**Determination of the share of Y replaced by Sc that yields a prescribed entropy at 298 K in YNiBi (half-Heusler)**

Calculations with PET-OMAD-S in UPET 0.3.1 are used to find the share of Y replaced by Sc for which YNiBi (half-Heusler) attains an entropy at 298 K of 34.02 J/(K·mol of atoms), to within 0.20 J/(K·mol of atoms). The settings considered here are restricted to 0, 25, 50, 75 and 100 %.

The first run, at 0 %, yields 37.64 J/(K·mol of atoms). The first calculation used the setting at one end of the range and gave a value above the target. The search was accordingly restricted to the remaining side, where 50 % yielded 36.12 J/(K·mol of atoms).

The change was in the correct direction but insufficient. A run further on, at 100 %, yields 33.96 J/(K·mol of atoms). The result is therefore sufficiently close to the target of 34.02 J/(K·mol of atoms), and no further runs were needed.

A complete list of the runs, arranged chronologically, is given in the following table.

<table>
<tr><th>share replaced (%)</th><th>entropy at 298 K (J/(K·mol of atoms))</th></tr>
<tr><td>0</td><td>37.64</td></tr>
<tr><td>50</td><td>36.12</td></tr>
<tr><td>100</td><td>33.96</td></tr>
</table>